The search covers 9 crystals of four elements and stops at one whose maximum zone-centre phonon frequency without LO shift is 452.75 cm⁻¹, within 20.00 cm⁻¹. Calculations use PBEsol in Quantum ESPRESSO, one candidate per run.

The table below collects the bulk modulus of all candidates, as obtained in earlier calculations.

| candidate | structure | bulk modulus (GPa) |
|---|---|---|
| Ga2InAsP2 | I-4m2 | 72.21 |
| TiSi2SnO8 | I-4m2 | 222.15 |
| SrMg2AsP | P3m1 | 53.95 |
| RbSr2AsI2 | P-6m2 | 23.44 |
| B3SbAsP | Imm2 | 134.91 |
| Ba2NbAlO6 | Fm-3m | 173.53 |
| Al3CuP2Se2 | P-4m2 | 80.39 |
| MgSiAsP | I2_12_12_1 | 68.37 |
| HfSiGe2O8 | Cmmm | 235.74 |

The choice of candidate follows a trend from earlier results for crystals of four elements: where the bulk modulus is higher, the maximum zone-centre phonon frequency without LO shift is mostly higher as well. For Ga2InAsP2, the first candidate, the result is 345.61 cm⁻¹. Since the value is below the target, a crystal with a higher bulk modulus is chosen next. This is Al3CuP2Se2, at 80.39 GPa, and it gives 445.16 cm⁻¹. This crystal is the one that was looked for, and the search ends after two runs.